Using GPAW with PBE, we search for the pressure at which the Drude plasma energy of Li2AuGe (F-43m) equals 6.76 eV to within 0.01 eV. We are restricted here to a fixed set of settings, namely 0, 1.5, 3 and 4.5 GPa.

We begin at 0 GPa, which gives 6.56 eV.

Since the first run sat at an extreme setting and gave too low a value, only one direction is left to search. The next run used 3 GPa. It gave 6.77 eV. With this, the target of 6.76 eV is met within the tolerance, and we stop.